Screening of crystals of space group I-4m2 by formation energy

This section searches 12 crystals of space group I-4m2 for a formation energy of −2.82 eV/atom, with a tolerance of 0.10 eV/atom. Each candidate is calculated in turn with LDA using GPAW. For all candidates, the mean atomic mass is already available, as listed below.

| candidate | mean atomic mass (u) |
|---|---|
| TiWO4 | 49 |
| GaSb | 96 |
| KGaF4 | 31 |
| Ga2BP3 | 41 |
| In2BP3 | 56 |
| GeBi2Se4 | 115 |
| TiSiO4 | 23 |
| ZrHfSi2O8 | 38 |
| Al2BP3 | 26 |
| Sc2SeS2 | 47 |
| ZrTiO4 | 34 |
| TiVO4 | 27 |

Within crystals of space group I-4m2, earlier results link a higher mean atomic mass to a higher formation energy in most cases. The candidates are chosen accordingly.

First, TiSiO4 is calculated, giving a formation energy of −3.15 eV/atom.

To raise the value, the next candidate is KGaF4, with a higher mean atomic mass of 31 u. Its result is −2.77 eV/atom.

This is the crystal that was looked for, and the search ends.